# Reaching a wanted volume per atom in BPO4 (P3_121) by adjusting the biaxial strain in the (0001) plane

For BPO4 (P3_121), we look for the biaxial strain in the (0001) plane that brings the volume per atom to 10.518 Å³, allowing a deviation of 0.020 Å³, and we do so by running MACE-MPA-0 calculations in MACE. In answering this, we are restricted to the settings at which a run can be made, namely 0, +1, +2 and +3 %.

The first run, at +1 %, gives 10.199 Å³. So far the result is too low. Physics tells us that stretching a crystal usually gives it more volume, and following that hint we move to +2 %, where the value comes out at 10.357 Å³. Fitting a straight line to the last two points, we expect the target at about +3.0 %, so the next run is at +3 %, the nearest available setting. It yields 10.515 Å³. That falls within the tolerance, so no further runs are needed, and the search is complete after three runs.